**Finding a wanted formation energy among crystals that contain germanium**

The search covers 9 crystals that contain germanium, with the goal of a formation energy of −0.5160 eV/atom to within 0.0300 eV/atom. Candidates are calculated one by one with LDA as implemented in GPAW. The following table summarizes the volume per atom of the candidates, as obtained in earlier calculations.

\begin{tabular}{lrr}
\hline
candidate & structure & volume per atom (Å³) \\
\hline
GeSiC2 & P-4m2 & 10.950 \\
ZrHfSiGe & Pmm2 & 17.517 \\
SiGeSn2O8 & C2/m & 10.067 \\
WSiGe & Cmcm & 13.886 \\
GeBi2Te2Se2 & I-4m2 & 28.218 \\
TiCo6Si2Ge4 & P-6m2 & 11.850 \\
Ge3SnPb4 & Pmm2 & 31.713 \\
Si3Ge6C & Cm & 19.054 \\
Si2GeC & R3m & 14.440 \\
\hline
\end{tabular}

For crystals that contain germanium, earlier results show a general trend: where the volume per atom is larger, the formation energy is mostly higher. This trend guides the choice.

1. The search begins with Si2GeC, and the calculation gives 0.3450 eV/atom.
2. Because the last result is too high, the search moves to a crystal with a smaller volume per atom, namely SiGeSn2O8 (10.067 Å³). The result is −2.2113 eV/atom.
3. A linear estimate from the last two results suggests a volume per atom of roughly 12.967 Å³. The closest remaining candidate is WSiGe (13.886 Å³), which yields −0.2102 eV/atom.
4. A straight line fitted to the previous two results reaches the target at a volume per atom of about 13.302 Å³. Of those not yet calculated, TiCo6Si2Ge4 (11.850 Å³) comes nearest and yields −0.5058 eV/atom.

Since this result is within the tolerance of the target value, the search among the candidates is complete.